**Mean nearest-neighbour distance of InN (zinc blende) as a function of share of In replaced by Al**

Aim: to find the share of In replaced by Al at which the mean nearest-neighbour distance of InN (zinc blende) reaches 2.1579 Å, within 0.0100 Å. Method: PBE+D2 calculations in Quantum ESPRESSO. No setting other than 0, 25, 50, 75 and 100 % can be used in the runs.

Run 1, at 50 %, gives 1.9842 Å. This is too low. As the direction is not yet known, a second run is made at 25 %, giving 2.0109 Å.

Right direction, insufficient step. Next run at 0 %: 2.1616 Å. This meets the target of 2.1579 Å within the tolerance, and the search stops here. By interpolation between the runs, the setting for exactly 2.1579 Å is about 0.6 %.